For TiC (rock salt), a volume per atom of 9.7 Å³ is targeted, with a tolerance of 0.1 Å³. The pressure is varied, and each setting is calculated with MS2 in GPAW. Runs could be carried out at 0, 3, 6 and 12 GPa and at no other setting.

A first calculation is made at 0 GPa. It yields 10.1 Å³. It is known that pressure lowers the volume per atom. With the current value too high, this fixes the side on which the next setting lies. The run at 3 GPa gave 10.0 Å³. A linear estimate puts the target at roughly 12.0 GPa. The nearest setting, 12 GPa, gives 9.7 Å³. With this result, the target of 9.7 Å³ is met within the tolerance. The search is complete.